The question in this part is which of 12 crystals of space group P-3m1 has a lattice thermal conductivity at 300 K of 5.7 W/(m K), within 0.3 W/(m K), where the lattice thermal conductivity at 300 K is calculated for one candidate at a time with PET-MAD-S 1.6 in UPET.

The mean atomic mass of every candidate is already known and is listed in the table below.

```
candidate   mean atomic mass (u)
Ba3SeS2                     92.5
SrMg2Bi2                   110.8
CaMg2Sb2                    66.4
BaCa2Sb2                    92.2
BaMg2Sb2                    85.9
MgZn2O3                     33.8
SrMg2N2                     32.8
SrMg2Sb2                    76.0
Al2InN3                     35.1
Ba3HfSn2O9                  64.8
BaCd2As2                   102.4
Sc2AlN3                     26.5
```

Since earlier results for crystals of space group P-3m1 show that a higher mean atomic mass generally comes with a lower lattice thermal conductivity at 300 K, this was used as a guide in the search.

Starting with Ba3SeS2, the lattice thermal conductivity at 300 K comes out as 4.3 W/(m K). As this is too low, a crystal with a lower mean atomic mass was needed, so BaMg2Sb2 (mean atomic mass of 85.9 u) came next and gave 5.8 W/(m K). This meets the target of 5.7 W/(m K) within the tolerance, so the search ends with this crystal after two runs.